Selecting from crystals that contain rubidium by volume per atom

Using the unnamed code with LDA, we screen 17 crystals that contain rubidium one by one for a volume per atom of 30.049 Å³ within 0.800 Å³.

The mean atomic mass, already known, is listed for each candidate:

```
candidate                  mean atomic mass (u)
RbAu5 (P6/mmm)                           178.39
Rb2TeBr6 (Fm-3m)                          86.44
RbVCrO6 (Imma)                            31.60
CsRb2TaO8 (I-42m)                         51.07
Rb2TeBr5Cl (I4mm)                         81.50
Rb2KNb3O9 (P3m1)                          42.18
RbAgF3 (cubic perovskite)                 50.07
CsRb4 (C2/m)                              94.96
Rb3TaO8 (I-42m)                           47.11
Rb2TeCl6 (Fm-3m)                          56.80
Cs2RbTaO8 (I-42m)                         55.02
RbTiSeS (Pmm2)                            61.09
Rb2TeBrCl5 (I4mm)                         61.74
RbVFeO6 (Imma)                            32.03
RbVMnO6 (Imma)                            31.93
Rb2TaNbO6 (P4/mmm)                        54.08
Cs2RbTaS8 (I-42m)                         65.73
```

Among crystals that contain rubidium, a higher mean atomic mass has mostly gone with a larger volume per atom in earlier results, and this guides the search. The calculation begins with Rb2TeBrCl5 and yields 27.680 Å³. Since the value lies below the target, we turn to Cs2RbTaS8, whose mean atomic mass is higher at 65.73 u. It gives 26.518 Å³. The step to Cs2RbTaS8 went the wrong way, showing that the mean atomic mass is not all that counts. We continue. To raise the result, the next candidate has a higher mean atomic mass: Rb2TeBr5Cl at 81.50 u, yielding 30.741 Å³. The search stops here: this is the crystal sought.